# Tuning the volume per atom of ZnFe5O8 (F-43m) by strain along [110] under uniaxial stress

The task is to find the strain along [110] under uniaxial stress at which ZnFe5O8 (F-43m) has a volume per atom of 10.742 Å³, to within 0.008 Å³. The calculations use PBE in VASP. Only the settings -2.4, -1.2, 0, +1.2 and +2.4 % are available for runs.

The first run, at +1.2 %, gives 10.867 Å³. So far the result is too high. We know that stretching a crystal usually gives it more volume. This points to -1.2 % as the next setting, which gives 10.782 Å³. The linear estimate from the last two runs is about -2.3 %. We use the closest setting, -2.4 %, and get 10.738 Å³. The run at -2.4 % gives 10.738 Å³ and meets the target. In total the search needed three runs.